A target density among crystals of space group R-3m

To find which of 12 crystals of space group R-3m has a density of 11.028 g/cm³ within 0.300 g/cm³, we run SevenNet-0 calculations in SevenNet 0.13.0, one candidate at a time.

Each candidate's mean atomic mass is known in advance, as the following table shows.

```
candidate,mean atomic mass (u)
WB2,68.49
LiAgCl2,46.43
TiTaW2Mo4,122.54
ScAlN2,24.99
Al4Ni,33.32
Zr2Hf3N5,78.80
LiCoIrSi,71.54
La2Zn17,73.12
PbSnS2,97.51
NaBiS2,74.02
LiAlF4,18.32
Mg2Ni3B,39.25
```

Earlier results for crystals of space group R-3m show that those with a higher mean atomic mass mostly have a higher density, which helps guide the choice here.

1. Our first calculation, for LiAlF4, yields 3.212 g/cm³.
2. Too low, so a higher mean atomic mass is called for. The next choice is Zr2Hf3N5, at 78.80 u, and it yields 10.965 g/cm³.

It therefore matches the target of 11.028 g/cm³, and the search is complete.